**Rb6BiAs (P4/mmm): pressure needed for a given band gap**

The pressure is sought at which the band gap of Rb6BiAs (P4/mmm) comes to 1.586 eV, to within 0.060 eV. Runs use HSE06+D3(BJ) with the unnamed plane-wave code. All crystal structures are those relaxed with PBE before the present runs. The entries for this crystal cover 0, 1.5, 3, 4.5 and 6 GPa and no other settings.

The search begins at 0 GPa with a result of 0.501 eV. Because the first run, at the end of the range, gave too low a value, all remaining candidates lie on one side. The next is 1.5 GPa, with a result of 0.862 eV.

A linear estimate through the last two points gives about 4.5 GPa, so the next run is at 4.5 GPa. It yields 1.400 eV. Drawing a straight line through the last two runs puts the target near 5.5 GPa. The closest available setting is 6 GPa, which gives 1.617 eV. This satisfies the tolerance. No more settings are tried.